Sought: one of 14 crystals that contain indium with a volume per atom of 13.31 Å³, within 0.60 Å³. Candidates are calculated one at a time with PBE in VASP.

Known mean atomic mass of the candidates:

```
candidate          structure  mean atomic mass (u)
In2AgS4               I4/mmm                    67
SrIn2S4                 Cccm                    64
Ca2In2NiRh            P2_1/m                    79
Sc3GaInN5                 Cm                    39
Er4InNi                F-43m                   140
LuInAu2              Heusler                   171
InAg2                   Pmm2                   110
TiInO3      cubic perovskite                    42
ZnInNiSn                P3m1                    89
ScAl3In4N8                Cm                    44
NbIn3Ni12             P4/mmm                    71
VInS2O2                 Cmmm                    44
Y2InPdSi4             P4/mmm                    64
LaInBi                I4_1md                   154
```

Among crystals that contain indium, those with a higher mean atomic mass have mostly had a larger volume per atom in earlier results, and the search uses this.

The first candidate is Er4InNi, with a volume per atom of 25.18 Å³. Too high. Next is a crystal with a lower mean atomic mass: SrIn2S4, at 64 u. It gives 26.87 Å³. The result for SrIn2S4 moved away from the target, against the rule of thumb, so mean atomic mass is not all that counts. Next, with a lower mean atomic mass: Sc3GaInN5 (39 u), giving 11.53 Å³. Following a linear estimate, the target should lie at a mean atomic mass of about 42 u. No remaining crystal is closer to this than TiInO3, at 42 u. Its result is 12.04 Å³. The value falls short of the target, so the next candidate has a higher mean atomic mass. ScAl3In4N8, at 44 u, gives 13.67 Å³. That is close enough to the target, and this crystal is the one looked for.